The task is to find the shear strain between [001] and [110] at which VMn (CsCl type) has a mean nearest-neighbour distance of 2.44 Å. A deviation of 0.01 Å is allowed. Each run uses WC in SIESTA 5.4.2. Settings in between cannot be run. The allowed settings are 0, +1.8, +3.6 and +5.4 %.

We begin with 0 %. This gives 2.46 Å.

The first run used the setting at one end of the range, and its result was too high. Only settings on one side of it are left. The next run uses +3.6 %. It gives 2.42 Å.

The last two runs give a linear estimate of about +1.8 %. The nearest available setting is +1.8 %. There we get 2.44 Å.

The value lies within the tolerance. We stop after three runs.

All runs just described are gathered in the table below. Read it from top to bottom to follow the order of the work.

<table>
<tr><th>strain (%)</th><th>mean nearest-neighbour distance (Å)</th></tr>
<tr><td>0</td><td>2.46</td></tr>
<tr><td>3.6</td><td>2.42</td></tr>
<tr><td>1.8</td><td>2.44</td></tr>
</table>